We want to find the strain along [111] under uniaxial stress at which BP (zinc blende) has a mean nearest-neighbour distance of 1.942 Å, allowing 0.001 Å either way. Each run is a calculation with SevenNet-l3i5+D3(BJ) in SevenNet 0.13.0. Runs are available at -1, 0, +1 and +2 % and at no other settings.

We start at 0 % and get 1.947 Å. The value so far is too high. We know that stretching a crystal usually moves its atoms apart, so the next setting to try is −1 %. It gives 1.942 Å. That is within the tolerance, and no further runs are needed.